A target mean nearest-neighbour distance among crystals of three elements

Target: a mean nearest-neighbour distance of 2.74 Å, within 0.03 Å. Candidates: 12 crystals of three elements. Each is calculated in turn with SevenNet-0 in SevenNet.

Candidates with their known mean atomic mass:

| candidate | structure | mean atomic mass (u) |
|---|---|---|
| Si3GeO8 | C2/m | 23.74 |
| MnRuSn4 | I422 | 105.14 |
| Mg5CdO6 | Cm | 27.49 |
| Ca6SnO8 | Fm-3m | 32.48 |
| RbReO4 | I4_1/a | 55.95 |
| Rb2Zr2O5 | P4/mmm | 48.15 |
| NaI3O8 | P-4 | 44.31 |
| TaSi7C8 | R3m | 29.60 |
| Ta2VN3 | P-6 | 75.81 |
| MnAl2Ni | P4/mmm | 41.90 |
| Mg5Zn2O7 | I4/mmm | 26.02 |
| MgCd2O3 | Cm | 49.52 |

In earlier results for crystals of three elements, mean atomic mass and mean nearest-neighbour distance mostly rise together. A candidate with a higher mean atomic mass is therefore expected to have a larger mean nearest-neighbour distance.

The first candidate is Si3GeO8, with a mean nearest-neighbour distance of 1.79 Å. Since the value is too low, MnRuSn4 is tried next for its higher mean atomic mass of 105.14 u. It gives 2.83 Å. Too high. Next comes Ta2VN3, with a lower mean atomic mass of 75.81 u. Result: 2.06 Å. After three runs, no match has been found. The results and the guiding rule place the mean atomic mass of the wanted crystal between 75.81 u and 105.14 u, but no untried candidate lies in that interval. The nearest value came from MnRuSn4: 2.83 Å.